At which biaxial strain in the (0001) plane does the in-plane stress of AlGa2InSe6 (R3) come to -1.25 GPa, to within 0.20 GPa? Calculations with PBEsol in the unnamed code are used to find out. Calculations are available only at the following settings: -1.6, -0.8, +0.8 and +1.6 %.

The first run, at +1.6 %, gives 2.19 GPa. More stretching needs more tensile stress, and the value so far is too high. The next run accordingly uses +0.8 % and yields 1.12 GPa.

A straight line through the last two points meets the target at about -0.97 %, so the next run is at -0.8 %, the nearest available setting. It gives -1.24 GPa. This meets the target of -1.25 GPa within the tolerance, and the search stops here.